For Si (diamond), the thickness of a hydrogen-capped film with (001) faces is sought at which its band gap comes to 1.20 eV, within 0.04 eV, by means of PBEsol calculations performed with the unnamed code. Calculations are available only at 5.4, 6.8, 8.2 and 9.5 Å, so the answer can be given only in terms of these settings.

A first calculation at 6.8 Å gives a value of 1.55 eV. This is too high, and a single run does not show in which direction the setting should move, so a second run is made at 5.4 Å, giving 1.91 eV. This moved the value away from the target, and the search therefore turns to the other side, at 8.2 Å, which yields 1.38 eV. This is closer to the target but still short of it, and the search therefore continues in the same direction at 9.5 Å, which yields 1.18 eV. The result is thus within the tolerance, which concludes the search after four runs.